### A target Debye temperature among crystals that contain phosphorus

We want a crystal among 17 crystals that contain phosphorus whose Debye temperature is 860.6 K to within 30.0 K. Each candidate is calculated separately with PET-OMAD-S in UPET 0.3.1.

The candidates and their known mean atomic masses:

```
candidate             mean atomic mass (u)
AlBPN (P3m1)                         20.69
Zn4SiSn3P8 (C2)                      55.85
In4SbAs2P (Cm)                       95.23
Li4Zn4AsP3 (P-43m)                   38.09
Al7As5P2 (R3m)                       44.67
Al2In2SbAs2P (Amm2)                  73.27
GaBPN (P3m1)                         31.38
Al2In3P5 (I-4m2)                     55.33
B4PN3 (P-43m)                        14.53
GaBSbP (P3m1)                        58.32
Ga2BiP (I-42d)                       94.85
In6SbAs3P2 (Cm)                      91.45
Ga6Sb5P (Cm)                         88.18
Al2Ga4As3P2N (C2)                    52.80
AlGaAsP (I2_12_12_1)                 50.65
BaPd2P2 (I4/mmm)                     82.42
ScCdPS (R3m)                         55.10
```

Earlier calculations on crystals that contain phosphorus show mean atomic masses and Debye temperatures mostly moving in opposite directions: a higher mean atomic mass tends to come with a lower Debye temperature. The search relies on this. The first candidate is Al7As5P2, with a Debye temperature of 395.6 K. The result lies below the target. A crystal with a lower mean atomic mass comes next, B4PN3 (14.53 u), and gives 1435.3 K. A linear estimate from the last two results places the target near a mean atomic mass of 31.19 u. The closest candidate left is GaBPN, at 31.38 u, which yields 719.6 K. A straight line through the last two results puts the target at a mean atomic mass of about 28.06 u. Of the remaining candidates, AlBPN comes nearest (20.69 u) and gives 851.0 K. This crystal is the match, and the search concludes.